### Determination of the strain along [0001] under uniaxial stress at which Co2Ni2RuSi10 (R3m) attains a prescribed mean nearest-neighbour distance

For Co2Ni2RuSi10 (R3m), the strain along [0001] under uniaxial stress is sought at which the mean nearest-neighbour distance amounts to 2.3221 Å, with a tolerance of 0.0005 Å. Calculations with SevenNet-l3i5 in SevenNet 0.13.0 serve to find it. The settings open to calculation are restricted to -1.2, 0, +1.2 and +2.4 %.

At 0 %, the first run yields 2.3154 Å. The value obtained so far is too low. Since stretching a crystal usually moves its atoms apart, the next run is made at +1.2 %, which gives 2.3187 Å. A straight line through the last two runs reaches the target at about +2.4 %. The nearest available setting is +2.4 %, which gives 2.3224 Å. Since this falls within the tolerance, the search is complete, three runs having been made.